# Screening crystals of space group R3m that contain nitrogen by density

Calculations in CP2K 2026.2 with PBE give the density of one candidate at a time. The search covers 11 crystals of space group R3m that contain nitrogen. The target is 15.0 g/cm³, within 0.3 g/cm³. Each candidate comes with a known mean atomic mass:

```
candidate   mean atomic mass (u)
Al3In2As4N                  62.4
B4Sb2PN                     41.5
ZrTaSiN                     78.6
Al4Sb2PN                    49.6
TaMoCN                      75.7
Ga4Sb2PN                    70.9
YGaN2                       46.7
In4Sb2PN                    93.5
HfNb4C2N3                   61.6
Al2PN                       24.7
TaWCN                       97.7
```

The choice is guided by earlier results. In crystals of space group R3m that contain nitrogen, a higher mean atomic mass mostly comes with a higher density.

First up: Al3In2As4N, with a density of 4.5 g/cm³. Below target, so the search turns to a higher mean atomic mass. TaWCN has 97.7 u and gives 15.0 g/cm³. That is close enough to 15.0 g/cm³. The search ends after two runs.